The workflow varies the biaxial strain in the (110) plane for CaHfTiPbO6 (I-4). It stops when the calculated strain normal to the plane is within 0.1 % of 1.4 %. All runs use PBE in GPAW. Runs are possible only at the following settings: -2, -1, +1 and +2 %.

The search starts at +2 %. The result is −1.4 %.
The current value is too low. It is known that a crystal that is stretched in a plane usually gets thinner across it. The search therefore moves to +1 %, which gives −0.7 %.
Fitting a straight line to the last two runs gives an estimate of −2.0 %. The run is made at −2 %, the nearest available setting. The result is 1.5 %.
The target of 1.4 % is reached within the tolerance. The search stops after three runs.

The table that follows gives all runs in the sequence in which they were carried out.

<table>
<tr><th>strain (%)</th><th>normal strain (%)</th></tr>
<tr><td>2</td><td>−1.4</td></tr>
<tr><td>1</td><td>−0.7</td></tr>
<tr><td>−2</td><td>1.5</td></tr>
</table>